Using PET-OMat-S in UPET 0.3.1, the biaxial strain in the (10-10) plane was adjusted from run to run to bring the density of Ni3Sn2S2 (R-3m) to 6.81 g/cm³, within 0.01 g/cm³. The available settings are limited to -1, -0.5, 0, +0.5 and +1 %.

Starting at +0.5 %, the value obtained is 6.77 g/cm³.

The current value is too low, and stretching a crystal usually lowers its density. The search therefore continued with 0 %, which produced 6.81 g/cm³.

This meets the target within the tolerance, and the search finished after two runs.